The task is to find a pressure for ZrTaGe2 (Pmm2). At that pressure, the mean nearest-neighbour distance should be 2.7968 Å, within 0.0020 Å. Calculations with PBE in CP2K answer this. The settings at which a calculation may be performed are restricted to 0, 2.5, 5 and 10 GPa.

At 10 GPa, the first run yields 2.7637 Å. So far the result was too low. It is known that pressure usually brings the atoms closer together. That pointed to 5 GPa as the next setting. The run gave 2.7853 Å. A linear estimate puts the target near 2.3 GPa. The nearest setting available is 2.5 GPa. There the result is 2.7973 Å. The target is met within the tolerance. That ends the search after three runs.

All runs are collected in the table below. The order is the order of calculation.

```
pressure (GPa)  mean nearest-neighbour distance (Å)
10                                           2.7637
5                                            2.7853
2.5                                          2.7973
```